Goal: find the pressure that gives Ga3InO6 (Cm) a mean nearest-neighbour distance of 1.886 Å, to within 0.001 Å. Method: GFN1-xTB in tblite. Only 0, 2.5, 5 and 7.5 GPa can be used as settings.

We start at 0 GPa. The result is 1.895 Å. So far the value is too high. Physics helps here: pressure usually brings the atoms closer together. The next run therefore uses 5 GPa and gives 1.877 Å. The last two runs define a straight line. It meets the target at roughly 2.5 GPa. At 2.5 GPa, the nearest setting, we get 1.886 Å. That is close enough to 1.886 Å. We stop here.